The search covers 9 sheets that contain gallium, looking for an ionisation energy of 5.919 eV within 0.020 eV. I calculated the ionisation energy for one candidate at a time, with LDA in VASP. The structures were not relaxed with the same method. That step had been done with PBE+D3(BJ) beforehand. Here is the band gap of each candidate, taken from earlier calculations:

```
candidate          form  band gap (eV)
GaSbTeSe2      2 layers          0.000
Ga2Te2ICl      4 layers          1.371
GaInS2         2 layers          1.384
GaInTeSe   single layer          1.179
GaTe       single layer          1.428
GaInSe2        4 layers          0.562
GaSe           3 layers          1.050
GaInSeS        3 layers          0.794
GaS            4 layers          1.608
```

Earlier results for sheets that contain gallium show that those with a larger band gap mostly have a higher ionisation energy. That gives a sensible way to choose which candidate to try.

For the first run I took GaTe, and the result is 5.549 eV.

The value is too low. Going to a larger band gap leads to GaS at 1.608 eV, which gives 5.916 eV.

This is close enough to the target of 5.919 eV, so the search ends here, after two runs.